### On the biaxial strain in the (001) plane required for a given in-plane stress of MgF2 (rutile)

For MgF2 (rutile), the biaxial strain in the (001) plane is sought at which the in-plane stress comes to 3.38 GPa, within 0.40 GPa. Each run is a calculation with PW91 in GPAW. The set of settings at which calculations were possible is limited to -2, -1, +1 and +2 %.

A first run is made at -2 %, giving -3.81 GPa. The search has so far produced a value that is too low. As more stretching needs more tensile stress, the next run is made at -1 %, which returns -1.85 GPa.

On a linear estimate from the last two points, the target should be reached at roughly +1.7 %. At +2 %, the nearest setting available, the calculation gives 3.30 GPa. With this result inside the tolerance, the search is complete after three runs.